Finding the strain along [0001] under uniaxial stress at which In2SbP (R3m) reaches a set mean nearest-neighbour distance

Aim of these runs: find the strain along [0001] under uniaxial stress at which the mean nearest-neighbour distance of In2SbP (R3m) comes to 2.6422 Å within 0.0006 Å. Method: CHGNet 0.3.0, program: the chgnet package. I can only run the calculations at -1.5, -0.75, 0, +0.75 and +1.5 %.

The first setting I try is +0.75 %. Result: 2.6482 Å. The value so far is too high. Since stretching a crystal usually moves its atoms apart, I moved to 0 %, which gives 2.6441 Å. Still short of the target in the same direction, so next is −0.75 %. Result: 2.6425 Å. That is inside the tolerance, and I need no further runs.